Calculations with MVS in VASP are used to identify the biaxial strain in the (100) plane that brings the band gap of Al2Cu2TeS3 (C2) to 1.778 eV, within 0.005 eV. Structural relaxation preceded these calculations and was performed with r2SCAN. Calculations can be performed only at the following settings: 0, +0.75, +1.5 and +2.25 %.

The search begins at 0 %, where the result is 1.874 eV. A result above the target at the outermost setting leaves only one direction open for the search. The calculation proceeds to +0.75 %, which gives 1.834 eV. A straight line through the last two runs reaches the target at about +1.80 %. The nearest available setting is +1.5 %, which gives 1.799 eV. A linear estimate based on the last two results places the target near +1.95 %. The run is therefore made at +2.25 %, the closest available setting, and yields 1.775 eV. This agrees with the target within the tolerance, so no further calculation is required.